Search over biaxial strain in the (001) plane for a target density in CsSnBr3 (cubic perovskite)

For CsSnBr3 (cubic perovskite), the biaxial strain in the (001) plane was sought at which the density equals 4.090 g/cm³ to within 0.010 g/cm³, using GPAW with PBEsol. The runs are restricted to the settings 0, +0.8, +1.6 and +2.4 %.

An initial calculation at 0 % resulted in 4.226 g/cm³. It is known that stretching a crystal usually lowers its density. Because the current value is too high, +0.8 % was chosen next, and it yielded 4.168 g/cm³. A linear estimate from the last two results places the target near +1.88 %. The closest available setting is +1.6 %, which gave 4.112 g/cm³. This moved towards the target without reaching it. Continuing in the same direction, +2.4 % gave 4.056 g/cm³. It was found that 4.090 g/cm³ falls between the results for +1.6 % and +2.4 %, which are neighbouring settings, while neither result is within the tolerance. The search was therefore ended without a match. +1.6 % is the closest, at 4.112 g/cm³. A linear estimate places the target at about +1.91 %.